### Selecting crystals of two elements by minimum direct gap

For 13 crystals of two elements, the question is which one has a minimum direct gap of 1.7 eV within 0.1 eV. Runs use LDA with PySCF, one crystal at a time. All crystal structures are those relaxed with rev-vdW-DF2 before the present runs.

Each candidate with its known mean atomic mass:

```
candidate,structure,mean atomic mass (u)
HgS,P3_221,116.3
BN,P-6m2,12.4
GaN,P6_3/mmc,41.9
BN,rock salt,12.4
PbI2,P6_3mc,153.7
GeTe,Pnma,100.1
CdS,P3_221,72.2
BN,R3m,12.4
GeS,wurtzite,52.3
GeSe,wurtzite,75.8
MoS2,P6_3/mmc,53.4
GeS,Cmcm,52.3
CdBr2,R-3m,90.7
```

Earlier results for crystals of two elements show that those with a higher mean atomic mass mostly have a smaller minimum direct gap. This trend guides the choice of candidates, and it applies only to crystals of two elements.

1. A first calculation for GeSe yields 1.1 eV.
2. The result falls short of the target. Next is GeS (wurtzite), whose mean atomic mass is lower at 52.3 u, and it gives 1.3 eV.
3. Too low: the search moves to a lower mean atomic mass, choosing GaN (41.9 u). The result is 1.7 eV.

The value lies within the tolerance, so this crystal is the answer to the search.